A target minimum direct gap among crystals that contain arsenic

Candidates: 12 crystals that contain arsenic. Target minimum direct gap: 0.56 eV, within 0.05 eV. Method: PBE+D3 in SIESTA 5.4.2, one candidate at a time. Earlier calculations supply the volume per atom for each candidate. The table below gives them.

| candidate | structure | volume per atom (Å³) |
|---|---|---|
| Li4AsH | I4_1/a | 14.43 |
| AlGa5As6 | Cm | 23.70 |
| Al3As2P | Imm2 | 22.46 |
| As2O5 | Fdd2 | 15.17 |
| Ga3InAsP3 | Amm2 | 22.90 |
| AlBAsN | P-6m2 | 16.59 |
| Ga3SbAsP | Imm2 | 24.65 |
| Al3SbAsP | Imm2 | 24.53 |
| Al3InAs2P2 | R3m | 23.48 |
| Ga5As3P2 | R3m | 22.49 |
| AlInAs2 | R3m | 26.12 |
| Al2InAsP2 | I-4m2 | 23.31 |

For crystals that contain arsenic, volume per atom and minimum direct gap tend to move in opposite directions. Earlier results show a larger volume per atom mostly paired with a smaller minimum direct gap. This steers the choice. Candidate one is Al3SbAsP. Result: 1.20 eV. The result is too high. Next is AlInAs2, with a larger volume per atom (26.12 Å³). It gives 0.57 eV. This is the crystal that was looked for. The search took two runs.